For Bi3As5 (R3m), we search for the pressure that brings the density to 8.399 g/cm³, accepting any result within 0.020 g/cm³. All runs use PBEsol in VASP 6.6.1. Runs are available at 0, 1, 2 and 3 GPa and at no other settings.

The first run, at 0 GPa, gives 7.955 g/cm³. The value obtained so far is too low. Since pressure raises the density, the next run uses 1 GPa, which gives 8.114 g/cm³. From the last two results, a linear estimate places the target at roughly 2.8 GPa. The run at 3 GPa, the nearest available setting, yields 8.398 g/cm³. With this result inside the tolerance, we stop after three runs.